We want the strain along [001] under uniaxial stress that brings the band gap of P3N5 (Imm2) to 4.21 eV, give or take 0.01 eV. Calculations with HSE06@PBE, run in GPAW 26.7.0, are used to find it. Before these calculations, all structures were relaxed with PBEsol. For reference, the available settings are -3.6, -2.4, -1.2 and 0 %, and no others.

A first calculation at 0 % comes out at 4.11 eV. As the opening run used the end-most setting and the result was too low, the search can only go one way from here. −2.4 % gave 4.21 eV. Inside the tolerance, so no further runs are needed. Two runs in all.